## A wanted minimum direct gap among crystals that contain cadmium

Question: which of 13 crystals that contain cadmium reaches a minimum direct gap of 1.90 eV, within 0.06 eV? I answer it one calculation at a time, with LDA in SIESTA 5.4.2. I relaxed all crystal structures with PBEsol before these calculations. The table gives the known mean atomic mass of every candidate.

```
candidate,mean atomic mass (u)
MgCdSe2 (P3m1),73.7
Zn2CdHgTe4 (P3m1),119.3
ZnCd3Se2S2 (Cm),78.1
Zn3CdS4 (Amm2),54.6
Ga2CdSe4 (I-4),81.1
MgZn6CdO8 (Cm),41.1
CdCO3 (R-3c),34.5
Cd3Te2Se (Imm2),111.9
CdPb2SeS2 (P-3m1),111.7
Zn3Cd3SeS5 (P3m1),64.4
Mg2Zn3CdO6 (P31m),37.8
MgZn2Cd2Te5 (Imm2),101.8
Zn5CdO6 (Cm),44.6
```

For crystals that contain cadmium, I know from earlier results that the minimum direct gap is mostly smaller when the mean atomic mass is higher. I pick candidates accordingly.

I begin with Cd3Te2Se and get a minimum direct gap of 0.49 eV. That is below the target. Next is Zn3Cd3SeS5, with a lower mean atomic mass of 64.4 u. Result: 0.65 eV. Below target. The next choice is CdCO3, with a lower mean atomic mass of 34.5 u, giving 3.75 eV. Linear estimate: the target lies near a mean atomic mass of 52.3 u. The closest remaining candidate is Zn3CdS4 (54.6 u), which gives 1.90 eV. This crystal fits, which ends the search.